Volume per atom of Si3SnPbC3 (P3m1) as a function of biaxial strain in the (0001) plane

Target: a volume per atom of 15.57 Å³ for Si3SnPbC3 (P3m1), within 0.05 Å³. Setting varied: biaxial strain in the (0001) plane. Method: r2SCAN+rVV10 in VASP 6.6.1. Keep in mind that the calculations are available at -1.6, -0.8, 0, +0.8 and +1.6 % and at no other settings.

The first run, at 0 %, gives 15.08 Å³. At this point the result is too low. It is known that stretching a crystal usually gives it more volume. Following that, the next run uses +1.6 %, and the value there is 15.54 Å³. This is acceptably close to the target of 15.57 Å³, so the search is complete.